For Si2GeSn (Cm), find the strain along [100] under uniaxial stress that gives a volume per atom of 24.02 Å³, to within 0.04 Å³. You compute each setting with GFN1-xTB in tblite. For this task, you pick your runs from -3.6, -2.4, -1.2 and 0 % and from nothing else.

The search begins at 0 %, which gives 24.69 Å³. So far the result is too high. We know that stretching a crystal usually gives it more volume. This tells us which side to search, and the next run uses -1.2 %, which gives 24.58 Å³. The direction is right and the step too small. A run at -2.4 %, further on, gives 24.00 Å³. With this result the search is complete.